**A target band gap among crystals that contain selenium**

The task was to identify, among 12 crystals that contain selenium, a crystal with a band gap of 1.749 eV ± 0.060 eV. I calculated candidates one by one using HSE06@PBE in GPAW 26.7.0. The geometries come from a prior relaxation with PBEsol. Known mean atomic mass of the candidates:

```
candidate	structure	mean atomic mass (u)
CsNa3Se6	Cm	67.57
Zn2SeS	I-42m	60.45
Ba2SeS	P4/mmm	96.42
Sn2SeS	Pmn2_1	87.11
In2Se3	P6_1	93.31
Mg2TeSe	Cm	63.80
Mg2HgTe2Se	Imm2	97.23
Zn4Te3Se	Pmm2	90.41
Rb2SeS2N2O3	Pm	39.00
Rb2AlInSe4	I-42m	78.58
Na2Li2TeSe	R3m	44.41
ZnH4SeN2	P2_1	22.05
```

For crystals that contain selenium, earlier results show that a higher mean atomic mass mostly goes with a smaller band gap, and I choose the next candidate on that basis.

1. Starting candidate: Ba2SeS, result 2.803 eV.
2. The result is above the target. Next came Mg2HgTe2Se, with a higher mean atomic mass of 97.23 u, which gave 1.774 eV.

This crystal is the one I was looking for.